## A survey of crystals that contain germanium for a target band gap

Which of 14 crystals that contain germanium attains a band gap of 3.952 eV, within a tolerance of 0.100 eV? Candidates are calculated in turn, at the PBEsol0 level in PySCF. Before these calculations, the structures were relaxed using PBE. The following table lists the known mean atomic mass of all candidates.

```
candidate           mean atomic mass (u)
Ge2Sn2Te3S (Cm)                      100
Ge4TeSe3 (R3m)                        82
HfGeO3 (Amm2)                         60
CsGeI2Cl (Pmmm)                       99
TiGe (zinc blende)                    60
GeSiO3 (Amm2)                         30
GeSiC2 (P6_3mc)                       31
SiGe (Pmma)                           50
Ge2Pb2TeSe3 (Cm)                     116
GeTe (R3m)                           100
GePb3TeSe3 (Cm)                      132
Ge2SeS (Pmm2)                         64
GeC (zinc blende)                     42
Si5Ge3 (P-43m)                        45
```

Among crystals that contain germanium, a higher mean atomic mass has generally gone together with a smaller band gap in earlier results. The search makes use of this. We begin with Ge2SeS, which gives 0.976 eV. Being too low, the result points towards a lower mean atomic mass. The choice falls on GeSiC2 (31 u), which gives 3.967 eV. This is the crystal that was sought, and the search ends after two runs.